The question is at which biaxial strain in the (100) plane the in-plane stress of MnN (I4/mmm) reaches 8.86 GPa, within 1.00 GPa. We answer it with PBEsol calculations in VASP 6.6.1. Each run must use one of the settings -2, -1, +1 and +2 %. Other settings are not available.

The starting point is -1 %, with a result of -4.84 GPa.
Known from physics: more stretching needs more tensile stress. With the current value too low, the search moves to +2 % and obtains 8.97 GPa.
The target is reached within the tolerance after two runs, and the search is complete.